# The biaxial strain in the (0001) plane that gives GaS (P6_3/mmc) a chosen maximum zone-centre phonon frequency without LO shift

The task is to find the biaxial strain in the (0001) plane that brings the maximum zone-centre phonon frequency without LO shift of GaS (P6_3/mmc) to 372.9 cm⁻¹, within 0.9 cm⁻¹. Each run uses MACE-MPA-0+D3(BJ) in MACE 0.3.16. Only the settings -2.25, -1.5, -0.75 and 0 % are available for this search.

A first run at 0 % returns 356.4 cm⁻¹. The first result, from a setting at the end of the range, lies below the target. The remaining settings all lie on one side, and the search picks −0.75 % from them. This run returns 362.2 cm⁻¹.

A linear estimate from the last two runs puts the target near −2.13 %. The run at −2.25 %, the closest setting available, gives 373.5 cm⁻¹. This meets the target of 372.9 cm⁻¹ within the tolerance, so no further run follows.